The goal is a lattice parameter a of 4.01 Å, within 0.01 Å, among 8 crystals of space group P3m1 that contain phosphorus. Each candidate is calculated in turn, using PBE+D3(BJ) in SIESTA.

Below, every candidate appears with its known mean atomic mass.

| candidate | mean atomic mass (u) |
|---|---|
| GaAlP2 | 40 |
| AlGa3In2P6 | 54 |
| AlIn3As3P | 78 |
| Al2PN | 25 |
| Ga2AsP | 61 |
| MgCd2AsP | 71 |
| GaInP2 | 62 |
| GaInSbP | 84 |

Among crystals of space group P3m1 that contain phosphorus, a higher mean atomic mass has mostly gone with a larger lattice parameter a in earlier results, and the search uses this as a guide. First up is AlIn3As3P: 4.21 Å. Too high. Moving to a lower mean atomic mass, we try GaInP2 (62 u) and get 4.02 Å. This crystal is the one sought, so the search ends after two runs.